### Finding the thickness of a film with (100) faces at which Sr3SiO (Pnma) reaches a target ionisation energy

The aim is to find the thickness of a film with (100) faces at which Sr3SiO (Pnma) has an ionisation energy of 1.925 eV, to within 0.030 eV. The runs use HSE06 in the unnamed code. The available settings are 3.5, 7.1, 10.6 and 14.1 Å, and no others.

The first run, at 3.5 Å, gives 2.650 eV. We started at the end of the range, and the result came out too high. That leaves settings on one side only. Next is 10.6 Å, which gives 1.985 eV. The direction is right but the step was too short. Going further, to 14.1 Å, gives 1.911 eV. This meets the target, and we stop.